# Finding the pressure that gives TiPtS4 (P2/m) the lattice parameter c we want

Our task is to find the pressure at which TiPtS4 (P2/m) has a lattice parameter c of 5.711 Å, within 0.005 Å. We shall do this by running PBE+D3(BJ) calculations in GPAW. Runs are possible at 0, 1.5, 3 and 4.5 GPa, and at no other settings in between or beyond these.

The first run, at 1.5 GPa, gives 5.740 Å.
So far the value is too high. Since pressure usually shortens the lattice parameters, the next setting to try is 4.5 GPa, which gives 5.678 Å.
The last two runs define a straight line, which crosses the target near 2.9 GPa. The closest setting on offer is 3 GPa. It gives 5.711 Å.
That is close enough to the target of 5.711 Å, and we can stop.